The thickness of a hydrogen-capped film with (111) faces is sought at which C (diamond) has an ionisation energy of 3.558 eV (tolerance 0.030 eV). Runs are done with rSCAN in VASP. Relaxation of the structures had been done separately with PBEsol. Calculations are restricted to the settings 4.1, 8.2, 12.3 and 16.4 Å.

The first run, at 12.3 Å, gives 3.643 eV. Too high. With one point the trend is unknown, so 4.1 Å is tried next, giving 4.240 eV.

Wrong direction. Going back past the earlier setting to 16.4 Å gives 3.568 eV. This is within tolerance of the target, and the search ends.